**A screen of crystals that contain tin by minimum direct gap**

The question here is which of 12 crystals that contain tin reaches a minimum direct gap of 1.520 eV, give or take 0.070 eV. We calculated the minimum direct gap one candidate at a time, using PBE0@PBE in GPAW. The structures we used were relaxed beforehand with a different method, rev-vdW-DF2.

We already have the mean atomic mass for all candidates. It is given in the following table.

```
candidate          mean atomic mass (u)
GeSnTeSe (Pm)                        99
Ge3SnSe3S (Pm)                       76
GeSnSeS (Pm)                         76
Ge7SnSe6S2 (Pm)                      73
GeSnO2 (P4mm)                        56
Ge2Sn2TeSe3 (Pm)                     93
Sn2SeS3 (P3m1)                       69
ZnSnO2 (P4/nmm)                      54
SnPb2I6 (P3m1)                      144
GeSnSe2 (Pmn2_1)                     87
CdSnO2 (P4mm)                        66
GeSnBi4Te8 (C2/m)                   146
```

To pick candidates, we used a trend from earlier results for crystals that contain tin. There, a higher mean atomic mass mostly comes with a smaller minimum direct gap. We started with Sn2SeS3, which gives 2.429 eV. The result is too high. GeSnTeSe, with a mean atomic mass of 99 u, is a candidate with a higher mean atomic mass, and it gives 1.567 eV. That is close enough, so this is the one.